Goal: a density of 10.77 g/cm³ for InPd (CsCl type), within 0.03 g/cm³, by varying the pressure. All runs use PBEsol in GPAW. Runs are possible only at 0, 3, 6 and 9 GPa.

A first run at 9 GPa yields 11.37 g/cm³. It is known that pressure raises the density. As the value so far is too high, 3 GPa is chosen next and yields 10.98 g/cm³. The linear estimate from the last two runs is about -0.2 GPa. The next run uses the nearest available setting, 0 GPa, and gives 10.76 g/cm³. With this result inside the tolerance, the search for 10.77 g/cm³ is complete.

For reference, the runs described above are listed below in the order they were carried out.

```
pressure (GPa),density (g/cm³)
9,11.37
3,10.98
0,10.76
```